**Finding a prescribed minimum direct gap within crystals that contain nitrogen**

We look among 9 crystals that contain nitrogen for one with a minimum direct gap of 1.010 eV, within 0.040 eV. The candidates are calculated one after the other with rSCAN, using GPAW. The calculations use structures that had previously been relaxed with PBE.

The table below gives the mean atomic mass of each candidate, which is known in advance.

```
candidate         mean atomic mass (u)
ScGaIn2N4 (P3m1)                    50
YGaN2 (P3m1)                        47
YScAlN3 (P3m1)                      34
YN (rock salt)                      51
B2PN (P3m1)                         17
YGa6InN8 (P-42m)                    46
InAlN2 (P3m1)                       42
InN (rock salt)                     64
Sc2GaN3 (P-3m1)                     34
```

For crystals that contain nitrogen, previous results indicate that the minimum direct gap is mostly smaller where the mean atomic mass is higher. The search makes use of this when choosing the next crystal.

The first candidate is InAlN2, whose minimum direct gap comes out as 1.262 eV.

Since the value exceeds the target, the next candidate should have a higher mean atomic mass. This is ScGaIn2N4, at 50 u, which yields 1.157 eV.

The last two results, taken on a straight line, point to a mean atomic mass of about 61 u. We therefore take InN, whose mean atomic mass of 64 u is nearest, and obtain 0.941 eV.

That is too low, so the next candidate is a crystal with a lower mean atomic mass: YN, whose mean atomic mass is 51 u. It gives 1.003 eV.

Since this agrees with 1.010 eV, the crystal sought has been found, after four runs.